Finding the share of Te replaced by Se that gives BiSb3Te6 (single layer) a set mean nearest-neighbour distance

Target: a mean nearest-neighbour distance of 2.839 Å for BiSb3Te6 (single layer), within 0.009 Å. Calculations with PBEsol in VASP 6.6.1 search over share of Te replaced by Se. Runs can be made at 0, 33.3, 50, 83.3 and 100 % and at no other settings.

At 33.3 %, the result is 2.870 Å. One run cannot tell which way lowers the value. A run at 0 % gives 3.009 Å. That step went the wrong way. Crossing to the other side, at 50 %, gives 2.869 Å.

The last step went the right way but not far enough. At 100 %, further on, the result is 2.805 Å. The last two runs, joined by a straight line, point to about 73 %. 83.3 % is the closest available and gives 2.822 Å. Between the neighbouring settings 50 % and 83.3 % the result passes 2.839 Å, yet neither result is within tolerance. Closest: 83.3 %, with 2.822 Å. Interpolating linearly gives about 71 %.

Run log, in the order the calculations were made:

```
share replaced (%)  mean nearest-neighbour distance (Å)
33.3                                              2.870
0                                                 3.009
50                                                2.869
100                                               2.805
83.3                                              2.822
```